The question is which of 11 crystals that contain palladium reaches a formation energy of −2.20 eV/atom, with a tolerance of 0.08 eV/atom. Candidates are calculated individually with PBE+U in VASP 6.6.1.

The following values of the volume per atom come from earlier calculations on the candidates.

| candidate | structure | volume per atom (Å³) |
|---|---|---|
| Eu2AlPd2 | Fdd2 | 24.2 |
| Gd2Al4Ga8Pd | P4/nbm | 19.2 |
| Eu3Pd20Si6 | Fm-3m | 16.6 |
| EuMgIn3Pd | P2_1/m | 24.8 |
| K4CoPd3F12 | P-1 | 15.4 |
| RbFePdF5 | Imma | 16.7 |
| Sr2Eu2Pd7Sn9 | P-4m2 | 24.4 |
| Cs2CoPdF6 | I4/mmm | 18.7 |
| Eu4Pd5P5 | Cmcm | 20.2 |
| KMnPdF5 | Imma | 16.4 |
| GdPdPtAs2 | P4/nmm | 19.5 |

For crystals that contain palladium, earlier results link a larger volume per atom with a higher formation energy in most cases. Candidates are picked on that basis.

Starting with Eu4Pd5P5, the result is −0.98 eV/atom. Since the value is above the target, a crystal with a smaller volume per atom is chosen next. This is K4CoPd3F12 (15.4 Å³), which gives −2.25 eV/atom. This is within the tolerance. The search ends after two runs with this crystal.